# Selecting from crystals of four elements by volume per atom

Using PBE in the unnamed plane-wave code, the volume per atom is calculated for candidates from 15 crystals of four elements in turn until one lies within 0.9 Å³ of 13.6 Å³.

The candidates and their known mean atomic mass are as follows.

```
candidate           mean atomic mass (u)
Si3Ge3Sn2C2 (Cm)                      56
BaMnBiSb (I4/mmm)                    131
Zr2HfTiS8 (P-4m2)                     55
Sc2GeSnTe5 (Cm)                      102
AgAuPdBi (R-3m)                      155
AlGa3In2As6 (P3m1)                    76
SiGe2SnO8 (Pm)                        35
Sc4AlInN6 (C2)                        34
GaIn2AsP2 (P4mm)                      73
SrNb2PbO6 (I-42m)                     58
ZrHfCN (P3m1)                         74
TiWSiC (R3m)                          68
HgSnPb4Te6 (P-3m1)                   159
Gd2AlGaO6 (R-3)                       51
NaSc3HgSb4 (P-43m)                    94
```

In earlier results for crystals of four elements, the mean atomic mass and the volume per atom mostly rise together: a higher mean atomic mass comes with a larger volume per atom. This is used to select candidates.

Starting with Gd2AlGaO6, the result is 11.1 Å³. Below target. Next is SrNb2PbO6, chosen for its higher mean atomic mass (58 u), with the result 13.5 Å³. This crystal is the one that was looked for, and the search ends here.